Problem: find the biaxial strain in the (0001) plane for which the mean nearest-neighbour distance of SiGe5 (P3m1) equals 2.412 Å within a tolerance of 0.002 Å. Calculations use Tersoff in LAMMPS. Consider only -2, -1, 0, +1 and +2 %, since runs at any other setting are not possible here.

The run at 0 % returns 2.423 Å. The value so far is too high. Since stretching a crystal usually moves its atoms apart, the next setting is −1 %. It gives 2.411 Å. The value is accepted. In total, two runs were made. An interpolation between the calculated points places an exact 2.412 Å at roughly −0.92 %.